At which biaxial strain in the (001) plane does the density of CrN (I4/mmm) reach 6.60 g/cm³, within 0.01 g/cm³? We answer this with PBEsol calculations in VASP. The choice is limited to -1, -0.5, 0, +0.5 and +1 %. A run at a setting in between is not possible.

The first run, at -0.5 %, gives 6.55 g/cm³. The last run gives a value that is too low. The next setting follows from the fact that stretching a crystal usually lowers its density. It is -1 %, and it gives 6.60 g/cm³. This is close enough to 6.60 g/cm³. The search ends after two runs.